# Which of the crystals of three elements has the wanted maximum atomic spin moment

We look for a crystal with a maximum atomic spin moment of 3.0 μB, allowing 0.2 μB. There are 14 candidates, all crystals of three elements. The calculations use PBE+U in VASP 6.6.1, one candidate at a time. Each candidate has a known volume per atom from earlier calculations. See the table.

| candidate | structure | volume per atom (Å³) |
|---|---|---|
| EuPdSb | Pnma | 24.68 |
| GdCd2Ni4 | I4/mcm | 16.63 |
| Ta2Ni3O8 | P-1 | 11.13 |
| Mn2GeO5 | Cmc2_1 | 10.92 |
| Cr7PbO12 | R-3 | 10.53 |
| BaFe4O6 | C2/m | 12.40 |
| KFe3F10 | Pma2 | 13.21 |
| Sr4Co6O13 | Fmm2 | 17.25 |
| Eu2Ag8As | Amm2 | 22.51 |
| Gd4Ni13C4 | Cmmm | 13.12 |
| Eu2InPt2 | C2/c | 25.04 |
| Gd4PtPb | F-43m | 28.96 |
| VAg8O6 | P6_3cm | 15.71 |
| Eu2I2O | Ibam | 32.32 |

The rule for crystals of three elements is simple. A larger volume per atom mostly comes with a larger maximum atomic spin moment. So volume per atom guides the search.

We begin with Mn2GeO5 and get 4.0 μB. The value is too high. A smaller volume per atom should help, so we try Cr7PbO12 (10.53 Å³). It gives 3.0 μB. This crystal matches the target. The search ends.